Finding the pressure at which MgSiO3 (R-3) attains a chosen Debye temperature

I sought the pressure at which the Debye temperature of MgSiO3 (R-3) reaches 930 K within 3 K, using PBEsol calculations in VASP 6.6.1. Calculations can be carried out only at the following settings: 0, 3, 6, 9 and 12 GPa.

I began at 0 GPa and obtained 922 K. My first run, at an end of the range of settings, fell short of the target. With every remaining setting on one side of it, I continued with 6 GPa and obtained 955 K.

Since the results at 0 GPa and 6 GPa bracket the target, I chose 3 GPa, which lies between them. It gave 939 K. Neither 0 GPa nor 3 GPa brought the result within the tolerance, although these adjacent settings bracket the target of 930 K. The best of the two is 0 GPa, at 922 K. By linear interpolation, the target would be met at approximately 1.4 GPa.